Tuning the surface energy of NbIrGe (Pnma) by thickness of a film with (001) faces

At which thickness of a film with (001) faces does the surface energy of NbIrGe (Pnma) reach 2.321 J/m², within 0.004 J/m²? Calculations with PBE in CP2K 2026.2 answer this. The runs are limited to 3.7, 7.5, 11.2 and 14.9 Å.

We start at 7.5 Å. The result is 2.228 J/m². Too low so far. To find the direction, we try 14.9 Å. The result is 2.331 J/m². The target lies between the results at 7.5 Å and 14.9 Å. The next run is at 11.2 Å, between the two. It gives 2.320 J/m². The tolerance is met, so the search ends. It took three runs in total.